The volume per atom of InP (Pm-3n) should come to 31.40 Å³, within 0.08 Å³. Calculations in the unnamed code with PBEsol show at which pressure this happens. Runs are possible only at -2, -1, 0, 0.3, 0.7, 1.5, 3, 7.5 and 10 GPa.

We start at 7.5 GPa and get 28.26 Å³. The value so far is too low. Since pressure lowers the volume per atom, the next run uses 1.5 GPa. It gives 30.78 Å³. A straight line through the last two runs reaches the target near 0.02 GPa. The nearest available setting is 0 GPa, which gives 31.64 Å³. The last two runs, joined by a straight line, point to about 0.42 GPa. The next run, at 0.3 GPa, the nearest available setting, gives 31.45 Å³. That is within the tolerance. The search ends after four runs.